Here is our question. At which biaxial strain in the (001) plane does the Young's modulus of GaAs (zinc blende) reach 99.49 GPa, within 0.60 GPa? We answer it with PBEsol calculations in Quantum ESPRESSO 7.5. Only the following settings can be chosen for a run: 0, +1.5, +3 and +4.5 %.

Our starting point is 0 %. There the calculation gives 107.22 GPa.

The first run sat at one end of the range of settings, and its result came out too high. That leaves settings on one side only. The next run, at +3 %, gives 99.54 GPa. This result is within the tolerance. No more runs are needed.